The aim here is to find the pressure that gives Mn3FeGe4 (R3) a density of 8.31 g/cm³, within 0.03 g/cm³. I ran the calculations with MACE-MPA-0 in MACE. The settings are limited to 0, 2, 4 and 6 GPa, so any run has to use one of them.

I started at 4 GPa, which gave 8.23 g/cm³.

The value so far is too low. Since pressure raises the density, I moved to 6 GPa, which gave 8.37 g/cm³.

This search ended without a match. 4 GPa and 6 GPa are next to each other among the available settings, and their results enclose 8.31 g/cm³, yet both fall outside the tolerance. I record 6 GPa as the closest, with 8.37 g/cm³. Interpolating linearly between them puts the target at about 5.1 GPa.